Target strain normal to the plane for Ge7Sn (P3m1): search over biaxial strain in the (0001) plane

The biaxial strain in the (0001) plane is sought at which Ge7Sn (P3m1) has a strain normal to the plane of -1.173 %, to within 0.300 %. The strain normal to the plane is calculated with SevenNet-l3i5 using SevenNet 0.13.0. Calculations are available only at the following settings: -3, -1.5, +1.5 and +3 %.

At -1.5 %, the first run yields 1.266 %.

It is known that a crystal that is stretched in a plane usually gets thinner across it. As the value was too high, the search moved to +1.5 %, and the result was -1.211 %. This lies within the tolerance of the target value, and the search ends here.